## A target formation energy among crystals of space group P1

Target: a formation energy of -2.4875 eV/atom, give or take 0.0900 eV/atom. Candidates: 10 crystals of space group P1. Method: PBE in GPAW 26.7.0, one crystal per run. Known beforehand, the mean atomic mass of the candidates:

<table>
<tr><th>candidate</th><th>mean atomic mass (u)</th></tr>
<tr><td>PdPt3Bi3Sb5</td><td>160.6</td></tr>
<tr><td>NaAgBi2P4Se12</td><td>81.0</td></tr>
<tr><td>SiGeTeS3</td><td>54.1</td></tr>
<tr><td>Al5Sb2AsP2</td><td>51.5</td></tr>
<tr><td>ZrSi2SnO8</td><td>32.8</td></tr>
<tr><td>Zr3HfO8</td><td>48.3</td></tr>
<tr><td>Mg3ZnSi2Ge2N8</td><td>28.2</td></tr>
<tr><td>GaAuGeTeSe3</td><td>100.5</td></tr>
<tr><td>GaInAs2</td><td>83.6</td></tr>
<tr><td>MgZn2HgSe2S2</td><td>72.2</td></tr>
</table>

The choice is guided by earlier results for crystals of space group P1, in which a higher mean atomic mass mostly meant a higher formation energy.

Starting with SiGeTeS3, we get a formation energy of -0.3541 eV/atom. Above target. Next is ZrSi2SnO8, with a lower mean atomic mass of 32.8 u. Result: -2.4633 eV/atom. This is the crystal that was sought, with a value matching -2.4875 eV/atom.